The question is which of 11 films with (001) faces has an ionisation energy of 6.903 eV, within 0.100 eV. The ionisation energy is calculated with RPBE in SIESTA, one candidate at a time. The atomic positions and cell shapes had been optimized beforehand with PBE. For each candidate, the band gap had already been calculated. These values are as follows.

| candidate | crystal structure | film | band gap (eV) |
|---|---|---|---|
| MoPbO4(001) | I4_1/a | 15.4 Å | 2.73 |
| HfSiO4(001) | I4_1/a | 7.9 Å | 4.56 |
| ScAlO3(001) | C2/m | 12.8 Å | 3.83 |
| Ag2Te(001) | P2_1/c | 7.7 Å | 0.64 |
| Ag2CO3(001) | P2_1/m | 5.0 Å | 1.58 |
| SrZrO3(001) | Pnma | 8.7 Å | 3.50 |
| CaSe(001) | rock salt | 14.9 Å | 2.44 |
| ScTaO4(001) | P2/c | 10.3 Å | 3.30 |
| MgTi2O5(001) | Cmcm | 5.1 Å | 2.70 |
| HfO2(001) | P2_1/c | 7.9 Å | 4.37 |
| Sc2AlN3(001) | I4/mmm | 19.6 Å | 0.20 |

The choice was guided by earlier results for films with (001) faces, in which a larger band gap usually accompanied a higher ionisation energy.

Starting with CaSe(001), the calculation gives an ionisation energy of 4.588 eV. Too low a value calls for a larger band gap, so HfO2(001), with 4.37 eV, follows and gives 6.881 eV. This crystal is therefore the one that was sought, and the search ended there.